**Screening crystals that contain nitrogen for a set value of effective electron mass**

The task is to find, among 11 crystals that contain nitrogen, one with an effective electron mass of 0.741 mₑ within 0.020 mₑ. The effective electron mass is calculated with optB86b-vdW in VASP 6.6.1, candidate by candidate. Earlier calculations give the following band gap for the candidates:

```
candidate         band gap (eV)
AlIn2N3 (I-4m2)            0.47
AlB2N3 (I-4m2)             3.25
Li2GeN2 (I4/mmm)           1.15
GaInN2 (R-3m)              0.43
AlBPN (P-6m2)              0.83
ScInN2 (R-3m)              1.87
Li2CN2 (I4/mmm)            3.62
Li2SiN2 (I4/mmm)           0.78
GaAlN2 (P3m1)              2.81
ScAlN2 (P4/mmm)            0.70
InBPN (P-6m2)              0.47
```

Among crystals that contain nitrogen, a larger band gap has mostly gone with a larger effective electron mass in earlier results, and the choice follows this.

The first candidate is ScAlN2, with an effective electron mass of 0.229 mₑ.

Too low. We move to a larger band gap and take Li2CN2 (3.62 eV), which gives 0.735 mₑ.

This is the crystal that was looked for, and the search ends.